This section searches for the biaxial strain in its plane that gives HfSn2Se5S (single layer) a mean nearest-neighbour distance of 2.688 Å, within 0.002 Å, using MACE-MPA-0 in MACE. Only the settings -1.5, -0.75, 0, +0.75 and +1.5 % can be used for runs.

A first run at +1.5 % yields 2.696 Å.

The next run uses +0.75 %. It was chosen because the value so far is too high and because stretching a crystal usually moves its atoms apart. The result is 2.688 Å.

The result is within the tolerance, which ends the search.